The question here is at which biaxial strain in the (110) plane the maximum zone-centre phonon frequency without LO shift of TiRu (CsCl type) reaches 233.6 cm⁻¹, within 2.0 cm⁻¹. We answer it with PBEsol calculations in the unnamed code. Only a fixed set of settings is available for runs, namely -1.6, -0.8, 0, +0.8 and +1.6 %.

We start at +0.8 % and get 229.0 cm⁻¹. That falls short of the target. To see which way to go we need a second run, at 0 %, and it gives 229.6 cm⁻¹.

The last step went the right way but not far enough, so we go further, to -1.6 %. It gives 247.5 cm⁻¹. With -1.6 % and 0 % on either side of the target, -0.8 % is the natural next step. It gives 238.4 cm⁻¹. No setting hits the target here. -0.8 % and 0 % sit next to each other and their results bracket 233.6 cm⁻¹, yet both miss the tolerance. The nearest one is 0 %, at 229.6 cm⁻¹, and interpolating linearly between them puts the target at roughly -0.36 %.